Calculations with mBEEF in VASP, one candidate at a time, are to find which of 13 crystals of three elements has an effective electron mass of 0.410 mₑ within 0.070 mₑ. The table below lists the band gap of every candidate, taken from earlier calculations.

| candidate | band gap (eV) |
|---|---|
| CdSiAs2 (I-42d) | 1.173 |
| Ga2GeSe (I-42d) | 0.689 |
| HfRhAs (half-Heusler) | 0.534 |
| Sn4Se7S (R3m) | 0.938 |
| CaAl2Te4 (P-42m) | 1.763 |
| LaYSe3 (Pnma) | 2.353 |
| TiSiO4 (F-43m) | 4.643 |
| LaScSe3 (Pnma) | 1.819 |
| Ba2MgS3 (P-3m1) | 2.787 |
| LiAlS2 (P6_3/mmc) | 2.701 |
| NaLi2P (Heusler) | 2.182 |
| YAgO2 (R-3m) | 2.911 |
| Al2CO (P-4m2) | 1.591 |

For crystals of three elements, earlier results show that a larger band gap mostly goes with a larger effective electron mass, and this guides the choice.

The first candidate is YAgO2, with an effective electron mass of 0.639 mₑ. Since the result is too high, LiAlS2 is taken next, with its smaller band gap of 2.701 eV. It gives 0.503 mₑ. Since the result lies above the target, the next candidate should have a smaller band gap. The choice is LaYSe3 (2.353 eV), giving 1.810 mₑ. Against expectation from the band gap, the result for LaYSe3 lies further from the target. Further candidates follow. Since the result lies above the target, the next candidate should have a smaller band gap. The choice is HfRhAs (0.534 eV), giving 0.175 mₑ. A straight line through the last two results puts the target at a band gap of about 0.795 eV. Of the crystals left, Ga2GeSe comes nearest, at 0.689 eV, and gives 0.046 mₑ. Contrary to the rule of thumb, Ga2GeSe lies further from the target, which shows that the band gap does not decide alone. The search continues. Since the result is too low, Sn4Se7S is taken next, with its larger band gap of 0.938 eV. It gives 0.395 mₑ. The result meets the target of 0.410 mₑ within the tolerance, so this is the crystal sought.